At what pressure does the basal-plane phonon-limited resistivity at 300 K of PdTe (NiAs type) reach 24.07 μΩ cm, within 0.06 μΩ cm? To be settled by PBEsol calculations in the unnamed code. Only 0, 1, 2 and 3 GPa can be run, and nothing else is available.

Began at 2 GPa and got 24.41 μΩ cm. Result above target, direction not yet known. A further run at 1 GPa gives 24.79 μΩ cm.

A straight line through the last two runs reaches the target at about 2.9 GPa. Nearest available setting is 3 GPa, which gives 24.07 μΩ cm. That meets the target of 24.07 μΩ cm within tolerance. No further runs needed.